For Mn3Ge (P6_3/mmc), the pressure is varied until the calculated net spin moment per atom equals 0.826 μB within 0.008 μB. All runs use LDA in GPAW 26.7.0. Before these calculations, the structures had been relaxed with PBEsol. Calculations are available only at the settings 0, 4, 8, 12 and 16 GPa.

A first calculation at 16 GPa gives a value of 0.782 μB. The result of the first run, made at an end of the range, is too low. Only settings on one side are left, and 8 GPa comes next, giving 0.859 μB. The last two results, joined by a straight line, point to about 11.4 GPa. Since the nearest available setting is 12 GPa, the next run is made there. It gives 0.823 μB. This is close enough to the target of 0.826 μB, and the search stops.